**Searching crystals of space group P-1 for a target density**

This search covers 8 crystals of space group P-1. The goal is a density of 2.335 g/cm³ within 0.200 g/cm³, and candidates are calculated one after another using LDA in the unnamed code.

We already have the mean atomic mass for all candidates, as listed here.

| candidate | mean atomic mass (u) |
|---|---|
| N | 14.0 |
| C | 12.0 |
| Ge | 72.6 |
| Ti | 47.9 |
| SiO2 | 20.0 |
| AlCu | 45.3 |
| Re | 186.2 |
| Mg3Si4H2O12 | 18.1 |

We rely on a trend seen earlier for crystals of space group P-1: where the mean atomic mass is higher, the density is mostly higher as well. This helps decide which candidate comes next.

1. The first candidate is Ge, and its density comes out at 6.641 g/cm³.
2. Since the value is too high, the next choice is AlCu, whose mean atomic mass of 45.3 u is lower. It yields 5.703 g/cm³.
3. To bring the value down toward the target, we try a lower mean atomic mass. Mg3Si4H2O12, at 18.1 u, gives 2.896 g/cm³.
4. A straight line through the last two results suggests a mean atomic mass near 12.7 u. C, at 12.0 u, is the nearest remaining candidate and yields 2.292 g/cm³.

That result is within the tolerance, so this crystal is the one sought.